### Tuning the density of SiGe (zinc blende) by share of Si replaced by Sn

To find the share of Si replaced by Sn giving SiGe (zinc blende) a density of 5.617 g/cm³ (tolerance 0.080 g/cm³), a series of PET-OMAD-S calculations was run in UPET. Only the settings 0, 25, 50, 75 and 100 % can be run.

At 75 %, the calculated value is 5.283 g/cm³. This is below the target. Since one run does not show which direction to take, a second run is made at 25 %. It gives 4.481 g/cm³. A straight line through the last two points meets the target at about 96 %, so the next run is at 100 %, the nearest available setting. It gives 5.571 g/cm³. This meets the target of 5.617 g/cm³ within the tolerance, and the search stops here.